Using PBEsol in VASP, we look for the pressure at which NaZnHBr2 (Pmmm) has a lattice parameter a of 3.3353 Å, give or take 0.0100 Å. Only the settings 0, 5, 10 and 15 GPa can be used for runs.

The search begins with a run at 0 GPa, which gives 3.5123 Å. So far the result is too high, and pressure usually shortens the lattice parameters. The search therefore moves to 5 GPa, on the side that corrects this, and obtains 3.4043 Å. The linear estimate from the last two runs is about 8.2 GPa, so the next run is at 10 GPa, the nearest available setting. It gives 3.3302 Å. This meets the target within the tolerance, and the search is complete after three runs.